The aim is a volume per atom of 19.9 Å³ for SiGe2 (Imm2), within 0.1 Å³, and the pressure needed for it is determined by calculation (PBEsol, VASP). The choice of setting is confined to 0, 2, 4 and 8 GPa, as runs cannot be performed anywhere else.

A first run was made at 0 GPa, giving 21.7 Å³. Because pressure lowers the volume per atom, a value that is too high indicates on which side the next setting should lie. The run is therefore made with 2 GPa. It gives 21.2 Å³. A linear estimate from the last two runs places the target near 7.2 GPa. The closest available setting is 8 GPa, where 19.9 Å³ was obtained. This agrees with the target of 19.9 Å³ within the tolerance. The search is therefore completed, after three runs.